The task: among 13 films with (100) faces, find a crystal with an ionisation energy of 8.757 eV, within 0.200 eV. The unnamed code with PBE calculates one candidate after another. For each candidate, the mean nearest-neighbour distance is already known from earlier calculations:

| candidate | crystal structure | film | mean nearest-neighbour distance (Å) |
|---|---|---|---|
| HfNbO4(100) | Pmmn | 7.1 Å | 2.0054 |
| ZnCd2Se2S(100) | I-4m2 | 8.4 Å | 2.4839 |
| SrZrTiPbO6(100) | I-4 | 8.6 Å | 2.0613 |
| TaVO5(100) | Pmn2_1 | 9.4 Å | 1.7631 |
| Sr2HfSnO6(100) | I4/m | 5.8 Å | 2.0992 |
| AlGaTeO6(100) | P-42_1m | 9.1 Å | 1.8978 |
| SiO2(100) | – | 8 Å, O at the surface | 1.7429 |
| TiSiO4(100) | Cmmm | 15.7 Å | 1.8050 |
| LaClO(100) | P4/nmm | 10.3 Å | 2.5838 |
| KAlF4(100) | I-4m2 | 18.3 Å | 1.8782 |
| HfGeO4(100) | Cmmm | 9.9 Å | 1.9217 |
| CuAsS(100) | Pnma | 17.1 Å | 2.2767 |
| GaCuS2(100) | Pmn2_1 | 7.5 Å | 2.2498 |

To choose among the candidates, the search uses what earlier results show for films with (100) faces, namely that a larger mean nearest-neighbour distance mostly comes with a lower ionisation energy.

For TaVO5(100), the first candidate, the calculated ionisation energy is 6.562 eV. Since the value is too low, we choose SiO2(100), with a smaller mean nearest-neighbour distance of 1.7429 Å. The calculation gives 8.611 eV. So the search ends here, with the crystal it looks for.